**Working out the strain along [0001] under uniaxial stress needed for a given band gap in AlGaO3 (R32)**

We wanted to find the strain along [0001] under uniaxial stress at which AlGaO3 (R32) had a band gap of 3.44 eV, give or take 0.01 eV. For that we ran PBE in SIESTA. Only the settings 0, +1.2, +2.4 and +3.6 % are admissible for the calculations.

We started at 0 % and got 3.69 eV. That first run, at the outermost setting, gave a value that was too high. Nothing lay past it, so we went the other way to +2.4 %, and the result was 3.54 eV.

A straight line through the last two runs reached the target at about +4.0 %. The nearest setting available was +3.6 %, and it gave 3.44 eV. That landed within the tolerance, which ended the search.